We look for the biaxial strain in the (001) plane that brings the band gap of SnPbO3 (I4/mcm) to 1.559 eV, within 0.010 eV, using PBEsol calculations in Quantum ESPRESSO. Only the settings -1.5, -0.75, 0, +0.75 and +1.5 % are available for runs.

Starting at 0 %, the result is 1.607 eV. The value is above the target, but one run cannot show the direction. At +1.5 % the result is 1.477 eV. A linear estimate from the last two runs gives about +0.55 %. The next run uses the nearest setting, +0.75 %, and gives 1.558 eV. This matches the target of 1.559 eV within the tolerance, so the search ends after three runs.